The aim is to find the strain along [1-100] under uniaxial stress at which the volume per atom of Sb2TeSe2 (R-3m) comes to 28.020 Å³, within 0.009 Å³. Calculations with PBE+D3(BJ) in CP2K 2026.2 are used for this. The available settings are limited to -1.5, -1, -0.5 and 0 %, and no runs can be made at other values.

A first run is made at -1 %. It gives 28.002 Å³. The value obtained is too low. Physically, stretching a crystal usually gives it more volume. The search accordingly proceeds to 0 %, with a result of 28.099 Å³. Since the results at -1 % and 0 % bracket the target, -0.5 % is taken next. The result is 28.049 Å³. No setting meets the tolerance. The target of 28.020 Å³ lies between the results for -1 % and -0.5 %, which are neighbouring settings, but neither result is close enough. The closer of the two is -1 %, with 28.002 Å³. A straight line between the two results reaches the target at about -0.81 %.